Search over biaxial strain in the (110) plane for a target density in GaP (zinc blende)

This search aimed to find the biaxial strain in the (110) plane that brings the density of GaP (zinc blende) to 4.032 g/cm³, within 0.004 g/cm³. All runs used SevenNet-l3i5 in SevenNet 0.13.0. The possible settings were -0.5, 0, +0.5 and +1 %, and runs were restricted to these.

Starting at 0 %, we obtained 4.008 g/cm³.

Because stretching a crystal usually lowers its density and the last result was too low, the next setting followed directly: -0.5 %. Its run gave 4.035 g/cm³.

It lay within the tolerance, and the search stopped there.

Interpolating between the runs put the exact value of 4.032 g/cm³ at about -0.444 %.